**Finding the pressure that gives AlP (wurtzite) the right lattice parameter c**

This search looks for the pressure that brings the lattice parameter c of AlP (wurtzite) to 6.328 Å, to within 0.002 Å, using r2SCAN+D3(BJ) in the unnamed plane-wave code. Because runs can only be performed at 0, 0.5, 1 and 1.5 GPa, the question comes down to choosing among these settings.

Starting at 1.5 GPa, the calculation returns 6.295 Å. It is known that pressure usually shortens the lattice parameters. Since the value found so far is too low, the search shifts accordingly to 1 GPa, where the result is 6.306 Å. Fitting a straight line to the last two points puts the target near 0.00 GPa. At 0 GPa, the nearest setting available, the result is 6.327 Å. That falls inside the tolerance, which brings the search to a close.

Taken together, the calculations described so far appear in the following table in the order in which they were run.

| pressure (GPa) | c (Å) |
|---|---|
| 1.5 | 6.295 |
| 1 | 6.306 |
| 0 | 6.327 |